For VBiS4 (P-6m2), the strain along [1-100] under uniaxial stress giving a maximum atomic spin moment of 0.785 μB, within 0.004 μB, is located through LDA calculations in CP2K 2026.2. Before the calculations, each structure was relaxed with PBE+D3(BJ). Only the following settings are available for runs: -2.4, -1.2, 0 and +1.2 %.

A first calculation at 0 % yields 0.725 μB. The result falls short of the target. A second run at -1.2 %, to find the direction, gives 0.755 μB.

From a straight line through the last two points, the target lies near -2.4 %. At -2.4 %, the nearest setting, the result is 0.783 μB. The result lies within the tolerance, and no further runs are needed.

The table below lists all runs described above, in the order in which they were made.

```
strain (%)	max. spin moment of an atom (μB)
0	0.725
-1.2	0.755
-2.4	0.783
```